Selecting from crystals of space group P-6m2 that contain sulfur by minimum direct gap

Question: which of 10 crystals of space group P-6m2 that contain sulfur has a minimum direct gap of 0.986 eV, within 0.070 eV? The minimum direct gap is calculated for one candidate at a time with LDA in CP2K 2026.2. Known mean nearest-neighbour distance per candidate, taken from previous calculations:

```
candidate  mean nearest-neighbour distance (Å)
GaInS2                                  2.4131
Al2SeS                                  2.3630
CrMoS4                                  2.3230
Y2GaInS6                                2.4885
CdZnS2                                  2.4069
InS                                     2.5041
GaS                                     2.3142
MoSeS                                   2.4491
GaBS2                                   2.0581
MgPbSeS                                 2.7788
```

Earlier results for crystals of space group P-6m2 that contain sulfur show that a larger mean nearest-neighbour distance mostly goes with a smaller minimum direct gap. This guides the choice of the next candidate.

Run 1: MoSeS. Result 0.892 eV.

Since the value is below the target, GaInS2 follows, with its smaller mean nearest-neighbour distance of 2.4131 Å. It gives 0.937 eV.

That matches the target within tolerance. The search ends with this crystal.